A target ionisation energy among films with (100) faces that contain oxygen

We search among 10 films with (100) faces that contain oxygen for one with an ionisation energy of 5.27 eV within 0.10 eV, computing one candidate at a time with PBE in VASP.

For each candidate, the band gap is known from earlier calculations. The table lists these values.

\begin{tabular}{lrrr}
\hline
candidate & crystal structure & film & band gap (eV) \\
\hline
TiO2(100) & P4\_2/mnm & 9.3 Å & 2.40 \\
Mg2Zn3O5(100) & C2/m & 6.8 Å & 1.31 \\
Al2O3(100) & C2/m & 5.8 Å & 4.19 \\
YClO(100) & P4/nmm & 5.9 Å & 3.46 \\
MgSiO3(100) & C2/m & 15.6 Å & 3.14 \\
HfGeO4(100) & I-4m2 & 7.7 Å & 2.58 \\
LuInO3(100) & C2/m & 11.7 Å & 2.07 \\
MgTaNbO6(100) & P4\_2nm & 7.2 Å & 2.78 \\
YZnAsO(100) & P4/nmm & 7.9 Å & 0.95 \\
HfO2(100) & C2/m & 6.3 Å & 3.14 \\
\hline
\end{tabular}

The choice follows a trend seen in earlier results for films with (100) faces that contain oxygen. Those with a larger band gap mostly also have a higher ionisation energy.

The search opens with YZnAsO(100). Its ionisation energy is 3.65 eV. To raise the result, we pick TiO2(100), whose band gap is larger at 2.40 eV. The calculation gives 7.68 eV. A straight line through the last two results puts the target at a band gap of about 1.53 eV. Among the remaining candidates Mg2Zn3O5(100) comes nearest (1.31 eV), and it gives 5.20 eV. The value meets the target of 5.27 eV within the tolerance, so this crystal is the one we want.